This work finds, by SevenNet-l3i5 calculations with SevenNet 0.13.0, the strain along [001] under uniaxial stress for which the volume per atom of MgSc4ZnO8 (F-43m) equals 12.13 Å³ to within 0.01 Å³. Within this study, simulations are restricted to -2.4, -1.2, 0, +1.2 and +2.4 %.

A first calculation at 0 % returns 12.22 Å³. Physical reasoning sets the next step: stretching a crystal usually gives it more volume. As the value is too high, the search continues at −2.4 % and obtains 12.13 Å³. This lies within the tolerance of the target, so the search ends after two runs.